## Finding the biaxial strain in the (10-10) plane at which SiO2 (P6_222) reaches a target minimum direct gap

Calculations at the GLLB-SC level in GPAW were used to locate the biaxial strain in the (10-10) plane at which SiO2 (P6_222) attains a minimum direct gap of 10.047 eV, to within 0.020 eV. Structural relaxation preceded these calculations and was done with r2SCAN. Runs can be carried out only at -1.2, 0, +1.2 and +2.4 %, with no intermediate settings.

We began at 0 %, which yields 9.984 eV. This falls below the target, so a second run at +2.4 % was needed to see which way to proceed, and it gives 9.672 eV. The value moved away from the target. Going in the opposite direction, to -1.2 %, gives 10.053 eV. With this result inside the tolerance, the search stops, having taken three runs in total.

For completeness, every run discussed in this section is collected in the following table in chronological order.

<table>
<tr><th>strain (%)</th><th>minimum direct gap (eV)</th></tr>
<tr><td>0</td><td>9.984</td></tr>
<tr><td>2.4</td><td>9.672</td></tr>
<tr><td>-1.2</td><td>10.053</td></tr>
</table>